We search 10 crystals that contain tantalum for one with a longitudinal speed of sound of 4.51 km/s within 0.10 km/s, calculating longitudinal speed of sound with PET-OMAD-S in UPET 0.3.1 for one candidate at a time.

From earlier calculations, the candidates have the following mean nearest-neighbour distances:

```
candidate	structure	mean nearest-neighbour distance (Å)
Ti4Ta2NbMoC8	Pm	2.17
TaNb	P2_1/m	2.81
TaNbN	P4/nmm	2.20
Ti2TaNbN4	R3m	2.12
TaNbMoP3	P-6	2.48
Ta2NbN3	P-6m2	2.21
Ta3Mo4	C2/m	2.71
TaNb2Al2W3	C2	2.59
Ta5Sb3As	Cm	2.72
ZrTa3Si4	Pmm2	2.64
```

Candidates are ordered using a trend found earlier for crystals that contain tantalum, in which a larger mean nearest-neighbour distance mostly goes with a lower longitudinal speed of sound.

For ZrTa3Si4, the first candidate, the calculated longitudinal speed of sound is 5.15 km/s.

Since the result is too high, the next candidate has a larger mean nearest-neighbour distance. TaNb, with 2.81 Å, gives 3.85 km/s.

Linear estimate: mean nearest-neighbour distance of about 2.72 Å. Among the remaining candidates, Ta5Sb3As (2.72 Å) is nearest and yields 4.05 km/s.

The value falls short of the target. Ta3Mo4, whose mean nearest-neighbour distance is smaller at 2.71 Å, is calculated next. It gives 4.96 km/s.

Over four runs, the search yields no match. A mean nearest-neighbour distance between 2.71 Å and 2.72 Å is indicated for the sought crystal by the data obtained and by the search rule. Among the untried candidates, none lies within these bounds. Ta3Mo4 gives the closest result, 4.96 km/s.